## Screening crystals that contain carbon by maximum zone-centre phonon frequency without LO shift

Which of 9 crystals that contain carbon has a maximum zone-centre phonon frequency without LO shift of 107 cm⁻¹, within 9 cm⁻¹? To find out, I calculated the maximum zone-centre phonon frequency without LO shift of the candidates one at a time with r2SCAN in the unnamed plane-wave code.

Earlier calculations provide the volume per atom for all of the candidates, which I list here.

```
candidate	structure	volume per atom (Å³)
GeC	P6_3mc	11.90
TiSiC2	P-4m2	11.74
LuIn3C3	P6_3/mmc	15.97
Sn2C	antifluorite	20.96
Si4GeC3	P-43m	12.65
ScAl3C3	P6_3/mmc	11.58
SiC	zinc blende	10.33
SiGe2C3	P3m1	11.38
MgC2	rutile	12.74
```

To choose the next candidate, I relied on earlier results for crystals that contain carbon: those with a larger volume per atom mostly show a lower maximum zone-centre phonon frequency without LO shift.

1. For TiSiC2, the first candidate, the result was 774 cm⁻¹.
2. This value is too high. A larger volume per atom was called for, so I chose LuIn3C3, at 15.97 Å³, which gave 619 cm⁻¹.
3. To bring the value down, the next crystal needed a larger volume per atom. I took Sn2C, with 20.96 Å³, and the result was 110 cm⁻¹.

That result identifies the crystal I was looking for, and no further candidates were examined.